Mean nearest-neighbour distance of Zn4TeSe2S (Pmm2) as a function of pressure

The aim here is to find the pressure at which Zn4TeSe2S (Pmm2) has a mean nearest-neighbour distance of 2.401 Å, give or take 0.002 Å. Each run uses PET-MAD-S 1.6 in UPET. The available settings are limited to 0, 1, 2 and 4 GPa.

At 1 GPa, the first result is 2.413 Å. So far the result is too high, and pressure usually brings the atoms closer together. That points to 4 GPa, and the run there gives 2.379 Å.

The last two runs, joined by a straight line, suggest about 2.1 GPa. At 2 GPa, the nearest setting on offer, the result is 2.401 Å. That is within tolerance of the target, so the search stops here after three runs.

The table below lists every run described above, in the order in which it was made.

| pressure (GPa) | mean nearest-neighbour distance (Å) |
|---|---|
| 1 | 2.413 |
| 4 | 2.379 |
| 2 | 2.401 |